Here 11 crystals of two elements are searched for a mean nearest-neighbour distance of 2.75 Å, within 0.02 Å, with one candidate at a time calculated by AM05+SOC in VASP.

Each candidate's mean atomic mass is known beforehand and appears in the table below.

```
candidate    structure  mean atomic mass (u)
NaIn             Fd-3m                 68.91
TiS          NiAs type                 39.96
AlNi         CsCl type                 42.84
SnC        zinc blende                 65.36
RuSi         CsCl type                 64.58
Ta3Ru            Fm-3m                160.98
InAs       zinc blende                 94.87
AlIr         CsCl type                109.60
Ta3Mo            Fm-3m                159.70
HfO2          fluorite                 70.16
NbS          NiAs type                 62.48
```

Earlier results for crystals of two elements show that those with a higher mean atomic mass mostly have a larger mean nearest-neighbour distance, which guides the choice among these candidates. The first candidate is SnC, and its mean nearest-neighbour distance comes out as 2.19 Å. With the result below the target, Ta3Ru is chosen for its higher mean atomic mass of 160.98 u. It gives 2.76 Å. The crystal thus meets the target within the tolerance, and the search ended.